### Selecting from films that contain aluminium a crystal with a required ionisation energy

The target is an ionisation energy of 5.604 eV, within 0.040 eV, among 16 films that contain aluminium. Calculations with HSE06 in VASP were done for one candidate at a time. Prior to the calculations reported here, each structure was relaxed with r2SCAN. The table below lists the band gap of each candidate, taken from earlier calculations.

| candidate | crystal structure | film | band gap (eV) |
|---|---|---|---|
| Al4GaSb2As3(11-20) | R3m | 8.3 Å | 1.54 |
| Al2InSb3(100) | I-4m2 | 8.9 Å | 1.36 |
| Al3GaBiAs3(11-20) | R3m | 8.3 Å | 1.36 |
| Al2Ga3Sb4As(100) | Imm2 | 6.4 Å | 0.57 |
| Al2InSbAs2(100) | Imm2 | 4.2 Å | 2.21 |
| Al5SbAs3P(11-20) | R3m | 8.1 Å | 1.60 |
| Al2GaInSb4(010) | Cm | 11.0 Å | 1.15 |
| AlP(110) | zinc blende | 17.4 Å | 1.89 |
| AlBN2(010) | Pmc2_1 | 10.1 Å | 3.32 |
| Al4SbAsP2(11-20) | R3m | 4.1 Å | 2.66 |
| Al4GaSb5(100) | Imm2 | 4.4 Å | 2.04 |
| AlInP2(100) | Pmn2_1 | 4.0 Å | 2.86 |
| Al4InSb4P(100) | I-4 | 9.6 Å | 0.90 |
| Al2PN(11-20) | P3m1 | 8.7 Å | 1.97 |
| Sc3AlN4(11-20) | R-3m | 7.7 Å | 1.28 |
| Al7As5P2(110) | – | 14 Å, P at the surface | 1.51 |

In earlier results for films that contain aluminium, the band gap and the ionisation energy mostly rise together, with a larger band gap going with a higher ionisation energy, and this guided the choice.

For the first candidate, Al4GaSb5(100), the ionisation energy is 5.561 eV.

As this is too low, a crystal with a larger band gap was needed, and Al2InSbAs2(100), at 2.21 eV, gives 5.587 eV.

Since this is within the tolerance, the search ended here with the crystal that was being looked for, having needed two runs.